This part of the data set looks for a crystal among 11 crystals that contain magnesium whose band gap is 1.47 eV, to within 0.10 eV. Candidates are calculated one after the other with LDA in GPAW. The geometries come from an earlier relaxation with r2SCAN and were kept as they were for the present calculations. Before any calculation of the target property, the mean atomic mass of every candidate was already available, as listed below.

| candidate | mean atomic mass (u) |
|---|---|
| MgZn3O4 (Cc) | 35.56 |
| MgTiN2 (R-3m) | 25.05 |
| MgTiO3 (R-3) | 24.03 |
| MgCdS2 (P-4m2) | 50.21 |
| MgCdSeS (Pmm2) | 61.94 |
| Ca2Mg4Bi3P (P3m1) | 83.53 |
| Mg2Co3Ni3C2 (P-4m2) | 42.55 |
| MgZnO2 (P-6m2) | 30.42 |
| MgPbS2 (Pmmn) | 73.91 |
| MgC2 (I4/mmm) | 16.11 |
| MgB2H8 (P4_2nm) | 4.91 |

For crystals that contain magnesium, earlier results show that the mean atomic mass and the band gap mostly move in opposite directions, with a higher mean atomic mass usually meaning a smaller band gap. This pattern guided which candidates were tried. For MgCdS2, the first crystal tried, the result is 1.82 eV. That result is too high, so the next candidate is a crystal with a higher mean atomic mass: MgCdSeS, whose mean atomic mass is 61.94 u. It gives 1.40 eV. This crystal is therefore the one the search was looking for, found after two runs.